### Search over share of Te replaced by S for the formation energy of Ge3Sn2Te3Se2 (Cm)

Ge3Sn2Te3Se2 (Cm), formation energy. Want -0.273 eV/atom, within 0.006 eV/atom. Will scan share of Te replaced by S. PBEsol calculations in VASP. We can compute at 0, 33.3, 66.7 and 100 % and at no other settings.

Initial setting 0 %. Got -0.203 eV/atom. The first run used the setting at one end of the range. Its value was too high. Only settings on one side are left, so 33.3 % is next. It gives -0.235 eV/atom.

From a straight line through the last two results: about 73 %. Nearest setting, 66.7 %, gives -0.273 eV/atom. The result is within the tolerance. The search is finished after three runs.